### Steering the change in volume per atom of Hf3Ta2Te2Se8 (P3m1) with the pressure

Which pressure puts the change in volume per atom of Hf3Ta2Te2Se8 (P3m1) at -2.77 %, allowing 0.20 % either way? Runs with r2SCAN+D3(BJ) in VASP 6.6.1 provide the answer. The calculations could be run only at 0.5, 1, 1.5 and 2 GPa.

At 0.5 GPa, the first calculation yields -1.53 %. Starting at one end of the range gave a value above the target. The search can now only go in one direction. It continues with 1.5 GPa. The result there is -4.01 %. The last two runs define a straight line. It hits the target at roughly 1.00 GPa. At 1 GPa, the nearest setting, the value is -2.85 %. That is within the tolerance, so the search ends here.